### InP (zinc blende): biaxial strain in the (001) plane needed for a given volume per atom

The biaxial strain in the (001) plane is sought at which the volume per atom of InP (zinc blende) comes to 25.384 Å³, to within 0.030 Å³. Runs use PET-OMat-S+D3(BJ) with UPET 0.3.1. Calculations are available only at -1.5, -0.75, 0, +0.75 and +1.5 %.

Starting at 0 %, the run gives 25.566 Å³. The last result is too high. As stretching a crystal usually gives it more volume, the next candidate is −0.75 %, whose run gives 25.396 Å³. The result meets the target of 25.384 Å³ within the tolerance. The search is complete.